I search for the biaxial strain in the (001) plane at which the in-plane stress of Zr2HfTiN4 (Pmm2) comes to -8.999 GPa, accepting a deviation of 2.000 GPa. Each run is a PBEsol calculation in VASP 6.6.1. I can only carry out calculations at -3, -1.5, +1.5 and +3 % and at no other setting.

My first calculation is at +1.5 %, and the result is 7.671 GPa. So far the value is too high. From physics, more stretching needs more tensile stress. I therefore continue with -1.5 %, and the result is -8.651 GPa. The result lies within the tolerance, and I end the search.